Which of 10 crystals that contain strontium has a Debye temperature of 315.6 K, within 10.0 K? I calculated the Debye temperature with PBEsol in the unnamed plane-wave code, one candidate at a time. The following table shows, for every candidate, the mean nearest-neighbour distance known from earlier calculations.

\begin{tabular}{lrr}
\hline
candidate & structure & mean nearest-neighbour distance (Å) \\
\hline
Sr2HfNbO6 & P4/mmm & 2.186 \\
BaSrO2 & P-3m1 & 2.621 \\
SrCaZr2O6 & Fm-3m & 2.227 \\
SrTaNiAs2 & I-4m2 & 2.648 \\
Sr2Ti2O5 & P4/mmm & 2.109 \\
SrTiO3 & I4/mcm & 2.084 \\
SrCa2O3 & Immm & 2.316 \\
Sr2HfTiO6 & P4/mmm & 2.136 \\
SrCa2As2 & P-3m1 & 2.966 \\
Ba4SrO5 & I4/m & 2.640 \\
\hline
\end{tabular}

For crystals that contain strontium, earlier results indicate that a larger mean nearest-neighbour distance mostly goes with a smaller value of Debye temperature, and I chose the candidates with this in mind.

The first candidate is SrTaNiAs2, and its Debye temperature comes out as 230.7 K.

That is too low, so I turned next to a crystal with a smaller mean nearest-neighbour distance: BaSrO2, whose mean nearest-neighbour distance is 2.621 Å. It gives 320.8 K.

I therefore take this crystal as the answer to the search, after two runs in total.